At what pressure does BaSe (rock salt) have a lattice parameter a of 6.558 Å, within 0.009 Å? PBEsol runs in Quantum ESPRESSO are used to find out. The available settings are 0, 1, 2 and 4 GPa, and nothing in between can be run.

Run one: 1 GPa, giving 6.506 Å. Current value: too low. It is known that pressure usually shortens the lattice parameters. Accordingly, 0 GPa comes next and gives 6.557 Å. Close enough to 6.558 Å. The search stops after two runs.